For 14 point defects in crystals that contain aluminium, the substitution energy is calculated with PBEsol in VASP, candidate by candidate, until one reaches 3.793 eV within 0.300 eV.

Earlier calculations provide the change in volume per atom for the candidates as follows.

```json
[
  {"candidate": "La3Al11", "crystal structure": "Immm", "defect": "Sc-doped, cell of 28 atoms", "change in volume (%)": -2.1},
  {"candidate": "ScZnAlO4", "crystal structure": "R3m", "defect": "Sn-doped, cell of 28 atoms", "change in volume (%)": 4.6},
  {"candidate": "AlIr", "crystal structure": "CsCl type", "defect": "Mn-doped, cell of 32 atoms", "change in volume (%)": -0.9},
  {"candidate": "Al3GaO6", "crystal structure": "R3", "defect": "Cl-doped, cell of 40 atoms", "change in volume (%)": 4.9},
  {"candidate": "AlInAs2", "crystal structure": "P-4m2", "defect": "Pb-doped, cell of 32 atoms", "change in volume (%)": 1.4},
  {"candidate": "AlGa2AsN2", "crystal structure": "P3m1", "defect": "Mg-doped, cell of 24 atoms", "change in volume (%)": 1.4},
  {"candidate": "AlIn5N6", "crystal structure": "Cm", "defect": "Sn-doped, cell of 36 atoms", "change in volume (%)": 0.4},
  {"candidate": "AlCuO2", "crystal structure": "P6_3/mmc", "defect": "S-doped, cell of 32 atoms", "change in volume (%)": 4.5},
  {"candidate": "ScAl2InS6", "crystal structure": "R3", "defect": "Hg-doped, cell of 40 atoms", "change in volume (%)": 1.8},
  {"candidate": "Al4NiRu", "crystal structure": "R-3m", "defect": "Pd-doped, cell of 24 atoms", "change in volume (%)": 0.4},
  {"candidate": "Sc2AlN3", "crystal structure": "Cmc2_1", "defect": "Pb-doped, cell of 36 atoms", "change in volume (%)": 3.4},
  {"candidate": "Y2AlGaO6", "crystal structure": "R3", "defect": "In-doped, cell of 40 atoms", "change in volume (%)": -0.7},
  {"candidate": "Al2GaP3", "crystal structure": "Imm2", "defect": "Si-doped, cell of 30 atoms", "change in volume (%)": 0.7},
  {"candidate": "Al2Ni", "crystal structure": "I4/mmm", "defect": "Ge-doped, cell of 27 atoms", "change in volume (%)": 0.6}
]
```

The choice of candidate follows a trend from earlier results for point defects in crystals that contain aluminium: where the change in volume per atom is larger, the substitution energy is mostly higher as well.

1. The first run, for Mg-doped AlGa2AsN2, yields a substitution energy of -0.482 eV.
2. The result lies below the target. Next is Cl-doped Al3GaO6, whose change in volume per atom of 4.9 % is larger, and the calculation gives 7.304 eV.
3. Drawing a straight line through the last two results places the target near a change in volume per atom of 3.3 %. Next is Pb-doped Sc2AlN3 (3.4 %), which gives 6.044 eV.
4. Too high. The next candidate, Hg-doped ScAl2InS6, has a smaller change in volume per atom of 1.8 % and gives 3.695 eV.

This crystal is the one that was looked for, and the search ends after four runs.